The question for this entry: at which biaxial strain in the (001) plane does the mean nearest-neighbour distance of AlGa2SbAs2 (Cm) reach 2.495 Å, within 0.002 Å? We answer it with r2SCAN calculations in VASP. The setup allows runs at -2, -1, 0, +1 and +2 % and at nothing in between.

We start at +2 % and get 2.502 Å. Our last value was too high, and since stretching a crystal usually moves its atoms apart, we know where to look next. The run at +1 % gives 2.494 Å. That is close enough to 2.495 Å to count, so the search ends after two runs.